Screening of crystals that contain platinum for a chosen density

The aim is a density of 9.800 g/cm³ (within 0.400 g/cm³) among 13 crystals that contain platinum. PET-MAD-S 1.6 calculations in UPET treat one candidate at a time.

Known values of mean atomic mass for all candidates are given in the following table.

| candidate | structure | mean atomic mass (u) |
|---|---|---|
| InPt6Sb | P4/mmm | 175.9 |
| ZnAgPt2 | P4/mmm | 140.9 |
| MgZn2InPt2 | Imm2 | 110.0 |
| Co2Pt3Si10 | I4/mmm | 65.6 |
| TiPtSi | Pnma | 90.3 |
| Ag2Pt3 | C2/m | 160.2 |
| Pt2SiGe | Pm | 122.7 |
| Pt3Ge | C2/m | 164.5 |
| KPt2Se3 | R-3m | 111.0 |
| ZnPt3 | Cu3Au type | 162.7 |
| LiGa2Pt | Heusler | 85.4 |
| LiPt | P2_13 | 101.0 |
| Cu3Pt | Pmmm | 96.4 |

Within crystals that contain platinum, previous results link a higher mean atomic mass mostly to a higher density. The next candidate is chosen with this in mind. The calculation for Cu3Pt comes first and returns 12.711 g/cm³. A lower mean atomic mass is needed, and Co2Pt3Si10 (65.6 u) is calculated next, returning 7.509 g/cm³. A straight line through the last two results puts the target at a mean atomic mass of about 79.2 u. Closest among those left is LiGa2Pt (85.4 u), which gives 10.006 g/cm³. Since this agrees with the target of 9.800 g/cm³, the search ends with this crystal.